For BiAsO4 (I4_1/a), the biaxial strain in the (001) plane is varied until the band gap comes within 0.01 eV of 2.82 eV, with each setting calculated in VASP 6.6.1 at the PBE level. The available settings are limited to -2, -1, 0, +1 and +2 %, and no runs are possible at other values.

The initial setting is 0 %, for which the calculation gives 2.74 eV.

With the value too low and the direction unknown, the next run is placed at −1 %, where 2.80 eV is found.

Moving on in the same direction, a run at −2 % is made, giving 2.85 eV.

The search is closed without a setting that meets the tolerance. For −2 % and −1 %, neighbouring settings, the results enclose the target of 2.82 eV, but both miss it by more than allowed. −1 % gives the closer result, 2.80 eV. From a linear fit through the two results, about −1.4 % is estimated for the target.

The runs are summarized in the following table in chronological order.

| strain (%) | band gap (eV) |
|---|---|
| 0 | 2.74 |
| −1 | 2.80 |
| −2 | 2.85 |